This section asks which of 12 crystals that contain aluminium reaches a bulk modulus of 184.76 GPa, to within 6.00 GPa. Candidates are calculated one by one with PBEsol in VASP 6.6.1. Earlier calculations give the formation energy of every candidate. These values are collected in the table below.

<table>
<tr><th>candidate</th><th>structure</th><th>formation energy (eV/atom)</th></tr>
<tr><td>Al3In3SbAs4P</td><td>Cm</td><td>-0.266</td></tr>
<tr><td>Al4CuMo</td><td>I4/mmm</td><td>-0.183</td></tr>
<tr><td>Al2InSbN2</td><td>I-4m2</td><td>-0.227</td></tr>
<tr><td>Y2ScAlO6</td><td>R-3</td><td>-3.508</td></tr>
<tr><td>Al2BN3</td><td>P3m1</td><td>-1.162</td></tr>
<tr><td>AlIn3Sb4</td><td>P3m1</td><td>-0.060</td></tr>
<tr><td>Al4GaSb2As3</td><td>R3m</td><td>-0.242</td></tr>
<tr><td>AlGa4As2P3</td><td>R3m</td><td>-0.391</td></tr>
<tr><td>AlIn2SbP2</td><td>P-3m1</td><td>-0.103</td></tr>
<tr><td>ScAl5N6</td><td>P3m1</td><td>-1.484</td></tr>
<tr><td>TaAlCuPt</td><td>F-43m</td><td>-0.409</td></tr>
<tr><td>BaSr2Al3Si3H3</td><td>R3</td><td>-0.476</td></tr>
</table>

Earlier results for crystals that contain aluminium point to a relation between formation energy and bulk modulus. A higher formation energy mostly comes with a lower bulk modulus. The search is guided by this relation. The first calculation is for AlGa4As2P3. It yields a bulk modulus of 78.77 GPa. Being below the target, this calls for a candidate with a lower formation energy. ScAl5N6, at -1.484 eV/atom, gives 188.49 GPa. With this result, the target of 184.76 GPa is met within the tolerance. The crystal sought has thus been found.